We look for the pressure that gives Si (diamond) a mean nearest-neighbour distance of 2.3209 Å, within 0.0020 Å, using PBE calculations in VASP. You may choose from 0, 1.5, 3, 4.5 and 6 GPa, and no other settings are possible.

We start at 0 GPa and obtain 2.3678 Å. So far the result is too high, and it is known that pressure usually brings the atoms closer together. The search therefore continues with 1.5 GPa and obtains 2.3550 Å. Drawing a straight line through the last two results gives an estimate of about 5.5 GPa. We run at 6 GPa, the nearest available setting, and get 2.3214 Å. Since this is within the tolerance, no further runs are needed. In total the search took three runs.